One candidate at a time, vdW-DF-C09 runs in SIESTA look for a crystal among 13 crystals that contain lithium with a mean nearest-neighbour distance of 2.132 Å, within 0.040 Å. Already known for all candidates is the mean atomic mass:

```
candidate   structure  mean atomic mass (u)
LiSbSO            R3m                 44.19
Li2InAg         F-43m                 59.14
LiSbSeO           R3m                 55.92
LiIn2AgTe4        I-4                106.86
Sr3Li4PbN4      I-42m                 46.15
LiH2N            Fddd                  5.74
KLi2AuO2         I4mm                 46.99
Li2TaNbO6         R-3                 38.37
Li3Bi           Fm-3m                 57.45
LiSbBr4          R-3m                 74.72
LiPb2BiO6          R3                 72.63
LiSiNO         Pca2_1                 16.26
LiPbN        P4_2/mmc                 76.05
```

For crystals that contain lithium, earlier results suggest that the mean nearest-neighbour distance is mostly larger where the mean atomic mass is higher, so the choice follows the mean atomic mass.

First up is Li2InAg, at 2.818 Å. This is too high. The next candidate should have a lower mean atomic mass. LiSiNO, at 16.26 u, gives 1.732 Å. A straight line through the last two results puts the target at a mean atomic mass of about 32.05 u. Of those left, Li2TaNbO6 comes nearest (38.37 u) and gives 1.986 Å. Linear estimate: a mean atomic mass of about 51.08 u. Nearest remaining candidate KLi2AuO2 (46.99 u), result 2.101 Å. This is the crystal that was wanted, and the search ends.